Here we search for the share of Pb replaced by Sn that gives LaPb3 (Cu3Au type) a mean nearest-neighbour distance of 3.4960 Å, with a tolerance of 0.0050 Å, by running PBE calculations in CP2K 2026.2. Runs are available at 0, 33.3, 66.7 and 100 % and at no other settings.

Starting at 0 %, the calculation returns 3.5320 Å. The value from the first run, made at the end of the range, is too high. The remaining settings all lie on one side, so 33.3 % comes next. It yields 3.4985 Å. That result is close enough to 3.4960 Å, and we can stop.